Our target is a transverse strain of -0.63 % for CoNi2PdGe4 (Pm), within 0.07 %. We vary the strain along [100] under uniaxial stress and calculate each setting with PET-OMat-S in UPET 0.3.1. At present the workflow accepts just the settings -1.5, -0.75, +0.75 and +1.5 %.

At -0.75 %, the first calculation yields 0.32 %. The result so far is too high. Since a crystal that is stretched in one direction usually shrinks across it, the search moves to +1.5 %, which gives -0.67 %. The result matches -0.63 % within the tolerance, and the search stops after two runs.